Which of 12 crystals of three elements has a band gap of 2.7 eV, within 0.1 eV? To answer this, candidates are calculated one after another with HSE06 in the unnamed code. Before these calculations, the structures were relaxed with a different method, r2SCAN.

Below, the table lists the mean atomic mass of each candidate, which is already known.

```
candidate  structure  mean atomic mass (u)
BaMo3Se3      P6_3/m                  94.6
ZrNb5N6        P-6m2                  53.3
AlBiO3        I4/mcm                  56.8
Cd5Te4Se         R3m                 115.1
Cu4PdSn        F-43m                  79.9
AlRh2W        P4/mmm                 104.2
Ru2SiGe3        P3m1                  74.7
MoPbO4        I4_1/a                  61.2
CdZnS2         P-4m2                  60.5
B4As3P            Cm                  37.4
Ga5InAs6        P3m1                  76.1
ZrMnF6         Fm-3m                  32.5
```

For crystals of three elements, earlier results show that a higher mean atomic mass mostly goes with a smaller band gap, and the choice of candidates followed this trend.

1. For the first candidate, BaMo3Se3, the result is 0.0 eV.
2. Because this is too low, we move to a lower mean atomic mass and calculate AlBiO3, whose mean atomic mass is 56.8 u. This gives 2.6 eV.

The result matches the target of 2.7 eV within the tolerance, so this crystal is the one sought.